Among 11 crystals with the Heusler structure that contain mercury, one with a formation energy of -0.46 eV/atom (tolerance 0.03 eV/atom) is sought. Each candidate is calculated separately, PET-OMat-S in UPET 0.3.1. Earlier calculations give the volume per atom of each candidate:

| candidate | volume per atom (Å³) |
|---|---|
| Y2ZnHg | 24.54 |
| Ca2HgSb | 28.22 |
| Ac2ZnHg | 31.72 |
| Eu2HgBi | 31.78 |
| MnNi2Hg | 13.98 |
| TiCo2Hg | 14.00 |
| Eu2InHg | 30.61 |
| Eu2CdHg | 30.04 |
| NaSrHg2 | 29.96 |
| MgZn2Hg | 18.46 |
| La2ZnHg | 28.43 |

For crystals with the Heusler structure that contain mercury, earlier results link volume per atom and formation energy: where the volume per atom is larger, the formation energy is mostly lower. This sets the order of the search.

First candidate: Eu2InHg, formation energy -0.53 eV/atom.

To bring the value up, La2ZnHg is chosen for its smaller volume per atom (28.43 Å³). Result: -0.40 eV/atom.

From the last two results on a straight line, the target lies at about 29.44 Å³ in volume per atom. The run on NaSrHg2 (29.96 Å³) gives -0.38 eV/atom.

NaSrHg2 went the wrong way despite its volume per atom, so the volume per atom alone does not decide. Continuing. To bring the value down, Eu2CdHg is chosen for its larger volume per atom (30.04 Å³). Result: -0.48 eV/atom.

This crystal meets the target within the tolerance. The search stops here.